## Finding the biaxial strain in the (0001) plane at which Cd2PbSe2S (P-3m1) reaches a target volume per atom

The question addressed here is which biaxial strain in the (0001) plane brings the volume per atom of Cd2PbSe2S (P-3m1) to 24.640 Å³, to within 0.040 Å³, and it is answered by a series of PBE calculations with VASP. The setup permits computations at 0, +1.2, +2.4 and +3.6 %, and no further settings are included in the series.

The search opens with a run at +1.2 %, which gives 24.922 Å³.

As the current result is too high and stretching a crystal usually gives it more volume, the search continues on the side this indicates, with 0 %. That run gives 24.618 Å³.

That is close enough to the target, so the search stops at this point, having taken two runs.